Here, 8 crystals of space group Pma2 that contain oxygen are candidates, and the task is to find one whose minimum direct gap is 3.117 eV, within 0.040 eV. Minimum direct gap is calculated for each in turn with rev-vdW-DF2 in VASP.

Below, the known mean atomic mass is given for each candidate.

| candidate | mean atomic mass (u) |
|---|---|
| Na2TeO3 | 36.93 |
| Ag2TeO3 | 65.22 |
| BaPbO2 | 94.13 |
| CuBiO2 | 76.13 |
| GeSnO2 | 55.83 |
| Au2TeO3 | 94.92 |
| BaSnO2 | 72.01 |
| SnPbO2 | 89.48 |

In earlier results for crystals of space group Pma2 that contain oxygen, crystals with a higher mean atomic mass mostly show a smaller minimum direct gap, and the candidates are chosen accordingly.

CuBiO2 is the first candidate. Its minimum direct gap is 1.120 eV.

Too low. Next comes Na2TeO3, whose mean atomic mass is lower at 36.93 u, and it gives 3.126 eV.

The search is complete, since this crystal's result is within the tolerance.